Target longitudinal speed of sound: a search among crystals that contain sulfur

Candidates: 11 crystals that contain sulfur. Wanted: a longitudinal speed of sound of 4.076 km/s, tolerance 0.080 km/s. The longitudinal speed of sound is computed candidate by candidate with LDA in GPAW.

The table lists the mean atomic mass of all candidates, known beforehand.

| candidate | structure | mean atomic mass (u) |
|---|---|---|
| ZnHgS2 | P3m1 | 82.52 |
| CdHg2S3 | I-4m2 | 101.63 |
| ScRhS | half-Heusler | 59.98 |
| AlGaS3 | R3c | 38.58 |
| Mg2CdS3 | I-4m2 | 42.87 |
| MgCd2Te2S | I-4m2 | 89.40 |
| KYS2 | R-3m | 48.03 |
| CsBiS2 | R-3m | 101.50 |
| MgHgS2 | P-4m2 | 72.25 |
| GaInS3 | R3c | 56.14 |
| NbCu3S4 | P-43m | 51.47 |

The search relies on earlier results for crystals that contain sulfur. In these, the longitudinal speed of sound is mostly lower where the mean atomic mass is higher.

First: ScRhS. Result: 5.651 km/s. The value is too high, so the search moves to a higher mean atomic mass. CsBiS2 has 101.50 u, and its result is 3.651 km/s. Linear estimate: mean atomic mass about 92.68 u. Closest left: MgCd2Te2S, at 89.40 u. Value: 3.688 km/s. The value is too low, so the search moves to a lower mean atomic mass. ZnHgS2 has 82.52 u, and its result is 4.038 km/s. This is the crystal the search was for. The search ends.